The question addressed was at which biaxial strain in the (0001) plane the density of GaInO3 (R3c) attains 7.098 g/cm³, within 0.010 g/cm³. It was answered by PET-MAD-S 1.6 calculations performed with UPET 0.3.1. Only the settings -0.8, 0, +0.8 and +1.6 % can be used for the runs.

The first run, at 0 %, gave 7.028 g/cm³.

A value that is too low has been obtained up to this point. Since stretching a crystal usually lowers its density, the setting -0.8 % is selected next, and the result is 7.095 g/cm³. The tolerance is met, and the search is concluded with two runs in total.